The question is which of 10 point defects in crystals that contain indium has a defect formation energy of 1.17 eV, within 0.20 eV. The defect formation energy is calculated for one candidate at a time with SevenNet-0 in SevenNet.

The outward shift of the neighbours of each candidate, known from earlier calculations, is listed in the table below.

| candidate | crystal structure | defect | mean outward shift of neighbours (Å) |
|---|---|---|---|
| Ta6InPb | Pm-3 | In-on-Pb antisite, cell of 32 atoms | 0.0 |
| In2O3 | R-3c | In vacancy, cell of 29 atoms | 0.2 |
| AlGaIn2N4 | P3m1 | In-on-Ga antisite, cell of 32 atoms | 0.1 |
| Ti4InSbC2 | P-6m2 | Ti-on-Sb antisite, cell of 32 atoms | 0.0 |
| Al2GaInO6 | R3 | In-on-Al antisite (site 1 of 2), cell of 40 atoms | 0.2 |
| InB2AsP2 | I-4m2 | B-on-P antisite, cell of 30 atoms | -0.1 |
| Ga2In2AsP3 | Pmm2 | In-on-As antisite, cell of 32 atoms | 0.1 |
| In4AsP2N | R3m | In vacancy (next to 1 N), cell of 31 atoms | 0.2 |
| AlGaIn2O6 | P-6m2 | Al-on-Ga antisite, cell of 40 atoms | -0.1 |
| AlInO3 | R32 | In-on-Al antisite, cell of 40 atoms | 0.2 |

For point defects in crystals that contain indium, earlier results indicate that the defect formation energy is mostly higher when the outward shift of the neighbours is larger. This trend was applied when selecting candidates.

1. The search is started with the In vacancy in In4AsP2N. Its defect formation energy is found to be 2.33 eV.
2. With the result above the target, the In-on-Ga antisite in AlGaIn2N4 is calculated next, as its outward shift of the neighbours of 0.1 Å is smaller. This yields 1.09 eV.

Since the result lies within the tolerance of the target, the search among the crystals is ended here, after two runs.